Which of 8 films with (001) faces that contain bismuth has a density of states near the Fermi level of 0.135 states/eV per atom, within 0.020 states/eV per atom? The density of states near the Fermi level is calculated for one candidate at a time with PBE in Quantum ESPRESSO. Earlier calculations give the following values of mean nearest-neighbour distance for the candidates.

\begin{tabular}{lrrr}
\hline
candidate & crystal structure & film & mean nearest-neighbour distance (Å) \\
\hline
Ga3In3Bi4P2(001) & – & 15 Å, P at the surface & 2.894 \\
LuBi(001) & rock salt & 12.4 Å & 3.071 \\
In2Ni3Bi2(001) & C2/m & 5.2 Å & 2.577 \\
NiBi2(001) & C2/m & 16.4 Å & 2.674 \\
YBi(001) & rock salt & 9.5 Å & 3.105 \\
PdBi2(001) & C2/m & 5.6 Å & 2.810 \\
Fe2CuAuBi2(001) & – & 8 Å, Bi at the surface & 2.697 \\
Ga3In3Bi4As2(001) & – & 15 Å, As at the surface & 2.932 \\
\hline
\end{tabular}

Guiding the choice is a trend seen in earlier results for films with (001) faces that contain bismuth: a larger mean nearest-neighbour distance mostly goes with a lower density of states near the Fermi level. A first calculation, for In2Ni3Bi2(001), yields a density of states near the Fermi level of 0.602 states/eV per atom. Too high. Moving to a larger mean nearest-neighbour distance, the next choice is Ga3In3Bi4P2(001) (2.894 Å), which yields 0.423 states/eV per atom. This is too high, so a crystal with a larger mean nearest-neighbour distance comes next: LuBi(001), whose mean nearest-neighbour distance is 3.071 Å. It gives 0.126 states/eV per atom. The target of 0.135 states/eV per atom is met within the tolerance by this crystal, and no further candidates are needed.